Our task is to find, among 10 crystals of space group Cm that contain arsenic, a crystal whose minimum direct gap is 1.25 eV, within 0.06 eV. Each candidate is calculated in turn with r2SCAN, using GPAW. The crystal structures used here had been relaxed beforehand with PBEsol. Each candidate's mean atomic mass is already available. The table below collects these values.

| candidate | mean atomic mass (u) |
|---|---|
| GaAlAs2 | 61.6 |
| Ga7As3P4 | 59.8 |
| Al4B2As5P | 44.6 |
| Ga7SbAs2P4 | 63.1 |
| Al2GaAs2P | 50.8 |
| AlGa7Sb3As5 | 78.4 |
| Ga5SbAs2P4 | 62.0 |
| Ga6SbAs2P3 | 65.2 |
| InB5As6 | 51.5 |
| In3SbAsP | 95.4 |

To choose the next candidate, we use a trend seen in earlier results for crystals of space group Cm that contain arsenic: where the mean atomic mass is higher, the minimum direct gap is mostly smaller.

1. Starting with AlGa7Sb3As5, we obtain 0.28 eV.
2. The value lies below the target. Moving to a lower mean atomic mass, we calculate InB5As6, whose mean atomic mass is 51.5 u, and get 1.27 eV.

That is close enough to the target of 1.25 eV, so this crystal is our answer.